### Which of the crystals that contain zinc meets the cohesive energy target

Among 9 crystals that contain zinc, one with a cohesive energy of 2.284 eV/atom, within 0.060 eV/atom, is sought. Each candidate gets its own Hartree-Fock calculation in VASP. Geometries come from an earlier relaxation with HSE06.

The table gives the mean atomic mass of each candidate, known in advance.

```
candidate        mean atomic mass (u)
ZnS (wurtzite)                     49
ZnInPTe (R3m)                      85
ZnInAsTe (R3m)                     96
ZnO (wurtzite)                     41
ZnAlAsSe (R3m)                     62
ZnGeP2 (P-4m2)                     50
MgZnC2N4 (P2/m)                    21
MgZnO2 (P3m1)                      30
ZnAlSbSe (R3m)                     73
```

The choice follows earlier results for crystals that contain zinc: those with a higher mean atomic mass mostly have a lower cohesive energy.

MgZnO2 is calculated first and gives 2.927 eV/atom. Since the value is too high, ZnAlAsSe is tried next for its higher mean atomic mass of 62 u. It gives 2.040 eV/atom. A straight line through the last two results puts the target at a mean atomic mass of about 53 u. Of those left, ZnGeP2 comes nearest (50 u) and gives 1.597 eV/atom. ZnGeP2 breaks the rule of thumb: its result lies further from the target. The mean atomic mass does not settle everything, and the search continues. To raise the result, the next crystal has a lower mean atomic mass: ZnO, at 41 u. Its calculation gives 2.280 eV/atom. That matches the target of 2.284 eV/atom within the tolerance. Search done after four runs.